At which strain along [11-20] under uniaxial stress does the volume per atom of WMoSe2S2 (P3m1) reach 18.287 Å³, within 0.020 Å³? Calculations with PBE+D3(BJ) in VASP answer this. Runs are available only at -2, -1, 0, +1 and +2 %.

The first run, at +1 %, gives 18.648 Å³. The current value is too high. Stretching a crystal usually gives it more volume, so 0 % is the next choice, and it gives 18.526 Å³. From a straight line through the last two runs, the estimate is -2.0 %. The run at -2 %, nearest to it, gives 18.280 Å³. The target, 18.287 Å³, is met within tolerance, and the search ends.